## Finding the pressure at which ZnCd3S4 (P-43m) reaches a target volume per atom

At which pressure does the volume per atom of ZnCd3S4 (P-43m) reach 21.42 Å³, within 0.08 Å³? We answer this with LDA calculations in VASP. The choice is limited to 0, 1.5, 3, 4.5 and 6 GPa. A run at a setting in between is not possible.

At 0 GPa, the first run gives 22.59 Å³. The last run gives a value that is too high. The next setting follows from the fact that pressure lowers the volume per atom. It is 1.5 GPa, and it gives 22.14 Å³. We draw a straight line through the last two results. It meets the target near 3.9 GPa. We run at 4.5 GPa, the closest setting, and get 21.38 Å³. The value matches 21.42 Å³ within the tolerance, and no further run is needed.